## Crystals that contain iodine with a given band gap

Which of 9 crystals that contain iodine has a band gap of 1.935 eV, within 0.100 eV? The band gap is calculated with rev-vdW-DF2 in VASP, one candidate at a time.

Known mean nearest-neighbour distance of the candidates, from earlier calculations:

| candidate | mean nearest-neighbour distance (Å) |
|---|---|
| Li2AlGaI8 (I-42m) | 2.6982 |
| TlI (zinc blende) | 3.3886 |
| Pb2AsI (Amm2) | 2.9597 |
| TiMnI6 (R3) | 2.7707 |
| TeI2 (rutile) | 3.0141 |
| InFePI (P4mm) | 2.5671 |
| NiI2 (CdI2 type) | 2.7213 |
| AlI (C2/m) | 2.7740 |
| Mg3I5Cl (P31m) | 2.7572 |

Among crystals that contain iodine, a larger mean nearest-neighbour distance has mostly gone with a larger band gap in earlier results. The choice of the next candidate relies on this, within crystals that contain iodine only.

Pb2AsI comes first and gives 0.176 eV.

Too low: the search moves to a larger mean nearest-neighbour distance, choosing TlI (zinc blende) (3.3886 Å). The result is 2.395 eV.

Above target, so a smaller mean nearest-neighbour distance is needed. TeI2, at 3.0141 Å, gives 0.513 eV.

The search did not find the wanted crystal. Its mean nearest-neighbour distance should fall between 3.0141 Å and 3.3886 Å, going by the rule followed and the results from three runs. No candidate left untried lies in that interval. The closest result was for TlI (zinc blende), with 2.395 eV.